**Choosing a crystal with a set minimum direct gap from a group of crystals that contain bromine**

This search looked for a crystal among 9 crystals that contain bromine with a minimum direct gap of 1.9 eV, within 0.2 eV. The minimum direct gap was computed one candidate at a time, with RPBE in GPAW 26.7.0. The crystal structures used here had been relaxed beforehand with r2SCAN. The mean atomic mass of each candidate was already known and is listed in the following table.

```
candidate         structure  mean atomic mass (u)
CsPbI2Br             P4/mmm                   135
CsCaBr3            P6_3/mmc                    83
CsSnI2Br             P4/mmm                   117
CsGeI2Br             P4/mmm                   108
PbBr2                rutile                   122
CaBr2                rutile                    67
CsCdBr3            P6_3/mmc                    97
CsCaBr3    cubic perovskite                    83
SrBr2                rutile                    82
```

Among crystals that contain bromine, a higher mean atomic mass had mostly come with a smaller minimum direct gap in earlier results, so this trend was followed when picking candidates.

I started with CaBr2, which gave 4.6 eV. The value was too high. The next candidate therefore had a higher mean atomic mass: CsCdBr3, with 97 u, which gave 3.1 eV. From a straight line through the last two results, the target corresponded to a mean atomic mass of about 121 u. Among the candidates left, PbBr2 was nearest at 122 u. Its result was 2.8 eV. To bring the value down, a candidate with a higher mean atomic mass was needed. The choice was CsPbI2Br, at 135 u, and its result was 1.4 eV. After four runs, the search ended without a match. Based on the results so far and the rule that guided the search, the wanted crystal should have had a mean atomic mass between 122 u and 135 u, but none of the untried candidates fell in that range. The closest result was that of CsPbI2Br, at 1.4 eV.